Question: at which biaxial strain in the (0001) plane does the band gap of Tl3Br2Cl (P-6m2) reach 2.167 eV, within 0.007 eV? Calculations with PBE in SIESTA 5.4.2 are used to answer it. Runs are available only at -2.4, -1.2, 0, +1.2 and +2.4 %.

At +1.2 %, the starting point, the result is 2.207 eV.

Since the value is too high and the direction is not yet known, a second run was made at 0 %. It gives 2.243 eV.

A straight line through the last two runs reaches the target at about +2.5 %. The nearest available setting is +2.4 %, which gives 2.172 eV.

That is within tolerance of the target, so the search stops here.